# Matching a wanted effective electron mass within a set of crystals of three elements

Which of 10 crystals of three elements has an effective electron mass of 0.239 mₑ, within 0.020 mₑ? The effective electron mass is calculated for one candidate at a time, with PBE+U in the unnamed code. Earlier calculations give the minimum direct gap of each candidate. The table lists these values.

| candidate | structure | minimum direct gap (eV) |
|---|---|---|
| SnSiO4 | F-43m | 2.8 |
| ZrSiO4 | F-43m | 4.9 |
| HfGeO4 | P-42_1m | 2.3 |
| Mg7ZnSe8 | Cmmm | 1.2 |
| TiSiO4 | F-43m | 4.3 |
| ZrGeO4 | Cmmm | 1.3 |
| HfGeO4 | Cmmm | 1.5 |
| SiGeO4 | F-43m | 4.0 |
| HfGeO4 | P-4m2 | 1.0 |
| HfGeO4 | F-43m | 4.5 |

Earlier results for crystals of three elements show a trend. Those with a larger minimum direct gap mostly have a larger effective electron mass. We use this to guide the choice.

The first candidate is ZrSiO4. Its effective electron mass comes out at 0.670 mₑ. Too high. A crystal with a smaller minimum direct gap is next. TiSiO4 has 4.3 eV and gives 3.599 mₑ. TiSiO4 does not follow the rule of thumb. Its result lies further from the target, which shows that the minimum direct gap is not all that counts. The search continues. Since the value is too high, we move to a smaller minimum direct gap. The candidate is HfGeO4 (P-4m2) (1.0 eV), which gives 0.243 mₑ. This matches the target of 0.239 mₑ. The search stops with this crystal.